# Tuning the in-plane stress of VReMo2S8 (Imm2) by biaxial strain in the (010) plane

This search finds the biaxial strain in the (010) plane that brings the in-plane stress of VReMo2S8 (Imm2) to -6.26 GPa, with a tolerance of 0.60 GPa. All runs were done with PET-OMat-S+D3(BJ) in UPET. Keep in mind that the calculations are available at -2.4, -1.2, +1.2 and +2.4 % and at no other settings.

The first run, at +1.2 %, gives 2.95 GPa. The current value is too high, and more stretching needs more tensile stress. This points to -1.2 % as the next setting. The run gives -3.10 GPa. Fitting a straight line to the last two runs gives about -2.5 %. The nearest available setting, -2.4 %, yields -6.21 GPa. This is acceptably close to the target of -6.26 GPa, so the search is complete.